**Search among crystals of space group P6_3mc for a given effective hole mass**

Among 9 crystals of space group P6_3mc, one with an effective hole mass of 0.61 mₑ, within 0.02 mₑ, is sought. The effective hole mass is obtained with GLLB-SC in GPAW, one candidate per run. The crystal structures were relaxed with PBE before these calculations.

The following values of the minimum direct gap come from earlier calculations on the candidates.

| candidate | minimum direct gap (eV) |
|---|---|
| Zn3Te2Se | 1.1 |
| ZnTe | 1.8 |
| K6ZnTe4 | 3.8 |
| Mg3Te2Se | 3.9 |
| Si2GeC3 | 4.5 |
| MgZnSe2 | 2.8 |
| GeSiC2 | 4.3 |
| CdS | 2.3 |
| ZnS | 3.5 |

Among crystals of space group P6_3mc, a larger minimum direct gap has mostly gone with a larger effective hole mass in earlier results. The choice of candidates follows this trend.

1. The first candidate is MgZnSe2, with an effective hole mass of 0.42 mₑ.
2. Since the value is below the target, a crystal with a larger minimum direct gap is chosen next. This is K6ZnTe4 (3.8 eV), which gives 1.13 mₑ.
3. Joining the two most recent results by a straight line indicates a minimum direct gap of about 3.1 eV. Among those left, ZnS (3.5 eV) lies nearest and gives 0.45 mₑ.

No remaining candidate has a minimum direct gap between 3.5 eV and 3.8 eV, which is where the results and the search rule place the wanted crystal. The search therefore ends without a match after three runs. Of the crystals computed, ZnS came closest, with 0.45 mₑ.